In this example we had 11 crystals of space group I4/mmm and wanted to find one with a volume per atom of 11.25 Å³, within 0.70 Å³. We calculated the volume per atom with MACE-MPA-0 in MACE, one candidate at a time.

We already had the mean atomic mass of all candidates, as shown in the table below.

```
candidate    mean atomic mass (u)
Sn4PbS5                     84.23
Zr2HfN3                     67.16
Sc2FeGe2Sn4                 85.10
La2As                      117.58
ZrNb2N3                     53.18
LuAu2                      189.64
Ba2ZrTe4                   125.18
Co                          58.93
EuPd2Si2                    84.19
SrGe2                       77.63
Sm2CuO4                     61.18
```

Our choice was guided by earlier results for crystals of space group I4/mmm. In those, a higher mean atomic mass had mostly come with a larger volume per atom.

We began with SrGe2 and obtained a volume per atom of 29.41 Å³. This was too high, so next we chose a crystal with a lower mean atomic mass: ZrNb2N3, whose mean atomic mass is 53.18 u. It gave 11.53 Å³. Since this matched the target of 11.25 Å³ closely enough, we had found the crystal we wanted.